### Searching among crystals of space group I-42m that contain oxygen for a given minimum direct gap

Among 10 crystals of space group I-42m that contain oxygen, the aim was to find one with a minimum direct gap of 2.372 eV, within 0.090 eV. Each candidate was calculated separately with LDA in CP2K. All crystals had first been relaxed with PBEsol, and these structures were then used for the calculations. The known mean atomic mass of the candidates is listed in the next table.

```
candidate,mean atomic mass (u)
LaAl2BiO6,49.8
CsYSn2O6,55.5
RbYSn2O6,50.8
LaYAl2O6,37.8
LaScAl2O6,33.4
KYSn2O6,46.1
KLaTi2O6,37.0
ScAl2BiO6,40.4
Na3VO4,23.0
NaLaTi2O6,35.4
```

Earlier results showed a trend for crystals of space group I-42m that contain oxygen: those with a higher mean atomic mass mostly had a smaller minimum direct gap. This guided which candidate was tried. The first calculation was for RbYSn2O6, and the result was 1.190 eV. This was too low, so a crystal with a lower mean atomic mass was chosen next: LaYAl2O6, whose mean atomic mass was 37.8 u. It gave 3.491 eV. From a straight line through the last two results, the target corresponded to a mean atomic mass of about 44.1 u. Among the candidates left, KYSn2O6 was nearest at 46.1 u. Its result was 1.421 eV. A linear estimate based on the last two results gave a mean atomic mass of about 42.3 u. The closest remaining candidate, ScAl2BiO6 at 40.4 u, gave 2.340 eV. This identified the crystal that had been sought, so no more candidates were checked.